### A target work function sought within films that contain zinc

From a set of 10 films that contain zinc, a crystal with a work function of 4.14 eV (tolerance 0.07 eV) is sought. The calculations are carried out with PBEsol in the unnamed plane-wave code, for one candidate at a time.

The following table lists the mean nearest-neighbour distance of the candidates, taken from previous calculations.

```
candidate           crystal structure                     film  mean nearest-neighbour distance (Å)
EuZn2P2(11-20)                  P-3m1                    6.0 Å                               2.4741
Zn2Co3Pt15(111)                     –  11 Å, Zn at the surface                               2.6711
MgZnCuP2(11-20)                     –   8 Å, Cu at the surface                               2.3568
Mn2ZnO6(11-20)                  P-31m                    9.6 Å                               1.7880
Ti2ZnSn(110)                     Pmmm                    4.7 Å                               2.7141
ZnP2(010)                      Pna2_1                    5.1 Å                               2.2099
Sr3Zn3Ag4Au11(100)                  –  11 Å, Ag at the surface                               2.7728
Sr3Zn4Sb4(110)                   Immm                   19.7 Å                               2.8338
Mn2ZnS3(001)                     Immm                   21.4 Å                               2.4355
BaZnPdSb2(110)                 P4/nmm                    7.1 Å                               2.8319
```

The search is guided by earlier results for films that contain zinc: in these, a larger mean nearest-neighbour distance is mostly accompanied by a smaller work function.

Calculated first, Ti2ZnSn(110) gives a work function of 4.56 eV. That is too high, so the next candidate has a larger mean nearest-neighbour distance: BaZnPdSb2(110), at 2.8319 Å. It gives 3.85 eV. From the last two results, a linear estimate suggests a mean nearest-neighbour distance of about 2.7838 Å. The nearest candidate still available is Sr3Zn3Ag4Au11(100), with a mean nearest-neighbour distance of 2.7728 Å. It returns 4.17 eV. The result is within the tolerance, and the search ends with this crystal.